Finding the biaxial strain in the (0001) plane that gives GaCuS2 (R-3m) the wanted mean nearest-neighbour distance

So here's the problem: for GaCuS2 (R-3m), what biaxial strain in the (0001) plane gives a mean nearest-neighbour distance of 2.499 Å, to within 0.003 Å? We'll work it out with r2SCAN calculations in GPAW 26.7.0. Runs exist for -3, -1.5, 0, +1.5 and +3 %. Those are the only settings we can pick from.

Our first setting is +3 %, and it gives 2.531 Å. The current value is too high. It is known that stretching a crystal usually moves its atoms apart. Following that, the next setting is +1.5 %, with a result of 2.514 Å. A straight line through the last two results hits the target at roughly +0.2 %. The nearest setting to that is 0 %, which gives 2.498 Å. Since this is within the tolerance of the target value, there is no need for another run.